Determination of the strain along [11-20] under uniaxial stress at which SiGe2 (P3m1) attains a given mean nearest-neighbour distance

Calculations with PBEsol in GPAW are used to determine the strain along [11-20] under uniaxial stress at which the mean nearest-neighbour distance of SiGe2 (P3m1) equals 2.4177 Å, within 0.0003 Å. It is assumed that runs are possible at -2, -1, 0, +1 and +2 % and at no other settings.

A starting value of 2.4156 Å is obtained at 0 %. It is known that stretching a crystal usually moves its atoms apart. With the current value too low, the setting is therefore moved to +1 %, and 2.4169 Å is obtained. If the last two points are joined by a straight line, the target is met at roughly +1.6 %. At +2 %, the nearest setting that can be used, the result is 2.4176 Å. The result agrees with the target within the tolerance, so the search is stopped after three runs.